At what share of W replaced by Mo does TaW3Se8 (Pmm2) get a density of 8.11 g/cm³, within 0.10 g/cm³? Calculations with rev-vdW-DF2 in VASP 6.6.1 answer that. The available runs are at 0, 33.3, 66.7 and 100 %, and computing at any other setting was not possible.

A first run at 0 % yields 9.04 g/cm³. With the first run at the end of the range already too high, the search could only move one way. Running 66.7 % gave 7.89 g/cm³.

Between 0 % and 66.7 % the target is crossed, so 33.3 % comes next. That gives 8.46 g/cm³. The search ends without a match. Results for 33.3 % and 66.7 % bracket 8.11 g/cm³, yet both miss the tolerance. Of the two, 66.7 % is closer (7.89 g/cm³). A linear estimate puts the target at about 54 %.

If you want to check the numbers, every run is in the table below, in the order of the steps above.

```
share replaced (%)  density (g/cm³)
0                              9.04
66.7                           7.89
33.3                           8.46
```